At which strain along [010] under uniaxial stress does the band gap of Mg6SO5 (P2/m) come to 1.767 eV, within 0.010 eV? This is determined with PBEsol in VASP. Computations were restricted to -2.25, -1.5, -0.75 and 0 %.

At 0 %, the first run yields 1.917 eV. The first run, at the limit of the available settings, gave too high a value. Only the settings on one side are left, and −0.75 % is tried next: 1.845 eV. A linear estimate from the last two runs puts the target at about −1.56 %. The nearest setting available is −1.5 %, which gives 1.767 eV. This meets the target within tolerance, which ends the search.